This section searches for the share of Si replaced by Sn that brings the band gap of SiO2 (rutile) to 2.443 eV, within 0.200 eV. All runs use PBEsol in GPAW. We can only run the calculations at 0, 25, 50 and 75 %.

We start at 25 % and obtain 3.509 eV. We are above the target but cannot yet tell which way to go, so we run at 50 % as well. This gives 2.412 eV. Since the value is within the tolerance, the search ends. If we interpolate between the runs, we find that exactly 2.443 eV lies at about 49.3 %.